We ask at which biaxial strain in the (0001) plane the maximum zone-centre phonon frequency without LO shift of GaS (P6_3/mmc) reaches 352 cm⁻¹, within 2 cm⁻¹, and answer with PBE+D3(BJ) calculations in GPAW 26.7.0. Runs are available at -1.5, 0, +1.5 and +3 % and at no other setting.

The search begins at 0 %, which gives 369 cm⁻¹. Since the value exceeds the target and one run gives no direction, we add a run at +3 %. It returns 347 cm⁻¹. The target lies between the results at 0 % and +3 %, so we run at +1.5 %, between them. It gives 358 cm⁻¹. The search ends without a suitable setting. The target of 352 cm⁻¹ lies between the results for +1.5 % and +3 %, which are neighbours, but neither falls within the tolerance. The closest is +3 %, with 347 cm⁻¹, and a straight line between the two results reaches the target at about +2.3 %.

The following table records all runs of this study in the sequence in which we perform them.

| strain (%) | max. phonon at Γ, no LO shift (cm⁻¹) |
|---|---|
| 0 | 369 |
| 3 | 347 |
| 1.5 | 358 |